At which strain along [001] under uniaxial stress does the volume per atom of Ti4Si7Ge (C2) reach 14.49 Å³, within 0.02 Å³? I answer this with PET-OMat-S calculations in UPET 0.3.1. Only the following settings can be used for a run: 0, +1, +2 and +3 %.

I start at 0 %, which gives 14.39 Å³.
The value so far is too low. Since stretching a crystal usually gives it more volume, I moved to +1 %, which gave 14.50 Å³.
With that, the target is met and no further runs are needed.